## Tuning the density of Au4SnPbP4 (Amm2) by biaxial strain in the (001) plane

I look for the biaxial strain in the (001) plane that gives Au4SnPbP4 (Amm2) a density of 9.591 g/cm³, within 0.010 g/cm³. Method: MACE-MPA-0, run in MACE. I have no settings other than -2.25, -1.5, -0.75 and 0 % to work with.

I start at -0.75 %. It gives 9.685 g/cm³. So far the result is too high. I know that stretching a crystal usually lowers its density. That points to 0 %, and there I got 9.590 g/cm³. That meets the target of 9.591 g/cm³, and I end the search.